A crystal with a target minimum direct gap among crystals that contain sulfur

I looked for a crystal among 16 crystals that contain sulfur with a minimum direct gap of 2.29 eV within 0.10 eV, calculating one candidate at a time with TASK in GPAW. These values rest on structures relaxed with HSE06.

The candidates and their known mean atomic masses are as follows.

```json
[
  {"candidate": "ZnCu2GeSe2S2", "structure": "C2", "mean atomic mass (u)": 60.9},
  {"candidate": "GaAuS2", "structure": "I-42d", "mean atomic mass (u)": 82.7},
  {"candidate": "Zn2InCuS4", "structure": "I-42m", "mean atomic mass (u)": 54.7},
  {"candidate": "ScCuS2", "structure": "I-42d", "mean atomic mass (u)": 43.2},
  {"candidate": "CaCu2GeSe2S2", "structure": "C2", "mean atomic mass (u)": 57.7},
  {"candidate": "MgZn2CdS4", "structure": "I-42m", "mean atomic mass (u)": 49.5},
  {"candidate": "Cu2GePbSe2S2", "structure": "C2", "mean atomic mass (u)": 78.6},
  {"candidate": "ScCuS2", "structure": "R-3m", "mean atomic mass (u)": 43.2},
  {"candidate": "SnS", "structure": "Cmcm", "mean atomic mass (u)": 75.4},
  {"candidate": "YInS2", "structure": "R3m", "mean atomic mass (u)": 67.0},
  {"candidate": "GaInCu2S4", "structure": "I-42m", "mean atomic mass (u)": 55.0},
  {"candidate": "ScInS2", "structure": "R3m", "mean atomic mass (u)": 56.0},
  {"candidate": "MgS", "structure": "zinc blende", "mean atomic mass (u)": 28.2},
  {"candidate": "HfS2", "structure": "P4_2/nmc", "mean atomic mass (u)": 80.9},
  {"candidate": "CdCu2GeSe2S2", "structure": "C2", "mean atomic mass (u)": 66.8},
  {"candidate": "SnPb5S6", "structure": "C2/m", "mean atomic mass (u)": 112.3}
]
```

The choice of candidates rests on earlier results for crystals that contain sulfur: those with a higher mean atomic mass mostly have a smaller minimum direct gap.

I started with Cu2GePbSe2S2. Its minimum direct gap comes out as 1.62 eV. The value is too low, so a lower mean atomic mass is needed. YInS2, at 67.0 u, gives 2.90 eV. A straight line through the last two results puts the target at a mean atomic mass of about 72.5 u. Of those left, SnS comes nearest (75.4 u), and it gives 1.66 eV. After three runs, I have stopped the search with nothing found. The results and the search rule put the mean atomic mass of the wanted crystal between 67.0 u and 75.4 u, with 2.29 eV as the aim, but no candidate left untried lies in that interval. The closest was YInS2, with 2.90 eV.